Target formation energy among crystals that contain iridium

We look among 11 crystals that contain iridium for a formation energy of -0.40 eV/atom within 0.07 eV/atom, calculating one candidate after another with PBE+U in VASP.

Known volumes per atom of the candidates, from earlier calculations:

```
candidate              volume per atom (Å³)
Ba3MnIr2O9 (P6_3/mmc)                  14.3
Ca2CrIrO6 (P-1)                        11.6
Gd4RhIr6Ge6 (Im-3m)                    17.9
Fe2IrSbO6 (Cmc2_1)                     16.5
ZnCoIrO4 (P4_122)                      11.5
Eu4CdIr (F-43m)                        32.7
Gd2Tb6Ir5C12 (C2/m)                    15.3
EuInIr (Pnma)                          23.6
Eu4Ir7As6 (Im-3m)                      18.6
Mn2Ni2Ir2O9 (P-3c1)                    10.9
EuIr4P4 (P4_2/nmc)                     16.2
```

Earlier results for crystals that contain iridium show that those with a larger volume per atom mostly have a higher formation energy. This guides the choice.

Eu4CdIr comes first and yields -0.29 eV/atom. Above the target, so a smaller volume per atom is needed: EuInIr, at 23.6 Å³, gives -0.41 eV/atom. This is the crystal sought. The search took two runs.